Volume per atom across crystals of space group C2/m: finding a crystal with a set value

Problem: which of 10 crystals of space group C2/m has a volume per atom of 31.802 Å³, within 0.800 Å³? The volume per atom is calculated for one candidate at a time with MS-PBEl in VASP. The candidates, with their known mean atomic mass, are:

\begin{tabular}{lr}
\hline
candidate & mean atomic mass (u) \\
\hline
Ta2Se5 & 108 \\
AlGa2Cu3O6 & 38 \\
Ta2S5 & 75 \\
MgVSe2 & 58 \\
Sr2AgAuO4 & 68 \\
MgVO2 & 27 \\
AlGa2Ag3O6 & 49 \\
Sr2CuAuO4 & 62 \\
HfNb2MoC4 & 64 \\
AlGa2Au3O6 & 71 \\
\hline
\end{tabular}

For crystals of space group C2/m, a higher mean atomic mass mostly goes with a larger volume per atom, as earlier results show. We use this to choose.

Starting with Ta2Se5, the calculation gives a volume per atom of 35.910 Å³. To bring the value down, Ta2S5 is calculated (mean atomic mass 75 u, lower): 31.482 Å³. With this crystal the search ends after two runs.